Our question: among 12 point defects in crystals that contain scandium, which one has a defect formation energy of 9.259 eV, to within 0.300 eV? Each candidate is calculated separately with LDA in Quantum ESPRESSO.

Before we start, it helps to look at the outward shift of the neighbours of each candidate, which is known from earlier calculations.

| candidate | crystal structure | defect | mean outward shift of neighbours (Å) |
|---|---|---|---|
| ScNiSb | half-Heusler | Sc-on-Ni antisite, cell of 24 atoms | 0.156 |
| ScAlN2 | R3m | Al vacancy, cell of 27 atoms | 0.393 |
| Sc2AlN3 | P-3m1 | Al-on-Sc antisite, cell of 24 atoms | -0.062 |
| KSc3VP4 | P-43m | V vacancy, cell of 35 atoms | 0.118 |
| YScInN3 | P3m1 | Y vacancy, cell of 23 atoms | 0.136 |
| YSc3InN5 | Cm | N vacancy (next to 1 In and 5 Sc), cell of 29 atoms | 0.051 |
| ScAl3 | Cu3Au type | Sc vacancy, cell of 31 atoms | -0.063 |
| Y2Sc3N5 | R-3m | Y vacancy, cell of 29 atoms | 0.171 |
| ScNbPb2O6 | Amm2 | O vacancy (next to 1 Nb), cell of 29 atoms | 0.280 |
| Sc2GaIn2N5 | R3m | N vacancy (site 2 of 5), cell of 29 atoms | 0.028 |
| ScZnInO4 | R3m | O vacancy (next to 3 In and 1 Zn), cell of 27 atoms | -0.101 |
| ScAlInN3 | P3m1 | N vacancy (next to 3 Al and 3 In), cell of 23 atoms | 0.033 |

When we look at earlier results for point defects in crystals that contain scandium, a larger outward shift of the neighbours tends to go with a higher defect formation energy. That gives us a sensible way to choose.

Starting with the V vacancy in KSc3VP4, we get a defect formation energy of 1.352 eV.

Too low. The next candidate should have a larger outward shift of the neighbours, so we take the Al vacancy in ScAlN2, at 0.393 Å, and get 9.435 eV.

This crystal matches the target closely enough, and the search is complete.